For Cu3AuSn4 (P-3m1), the aim is to find the strain along [11-20] under uniaxial stress at which the uniaxial stress comes to 0.3 GPa, within 0.1 GPa, using r2SCAN calculations in VASP. Within this work, runs are possible at -1, -0.5, +0.5 and +1 % and at no other settings.

The first run, at +1 %, gives 0.6 GPa.

It is known that more stretching needs more tensile stress. With the present value too high, the next run therefore uses −0.5 %, which yields −0.3 GPa.

The last two runs, joined by a straight line, place the target at about +0.50 %. At +0.5 %, the nearest setting to that, the result is 0.3 GPa.

Here the tolerance is met, and the search stops after three runs in total.